## Which of the crystals of space group I-4 has the effective electron mass we want?

I look among 8 crystals of space group I-4 for one with an effective electron mass of 0.29 mₑ, within 0.03 mₑ. Each candidate is calculated separately with PBE in VASP. The crystal structures come from an earlier relaxation with r2SCAN.

Earlier calculations give the minimum direct gap for each candidate, as listed here.

```
candidate  minimum direct gap (eV)
Ca2WTeO8                      3.06
Al4As2PN                      0.96
WPb2TeO8                      2.58
Sr2WTeO8                      3.13
HfZn4SiO8                     2.58
Ba2WTeO8                      3.23
Zn4SiGeO8                     2.50
Zn4SiSnO8                     1.87
```

In earlier results for crystals of space group I-4, the minimum direct gap and the effective electron mass mostly rise together: a larger minimum direct gap usually means a larger effective electron mass. I let this guide the search.

1. I start with Sr2WTeO8. The calculation gives 1.00 mₑ.
2. Since the value is too high, I move to Zn4SiSnO8, whose minimum direct gap is smaller at 1.87 eV. The result is 0.27 mₑ.

This is the crystal I was after, which ends the search.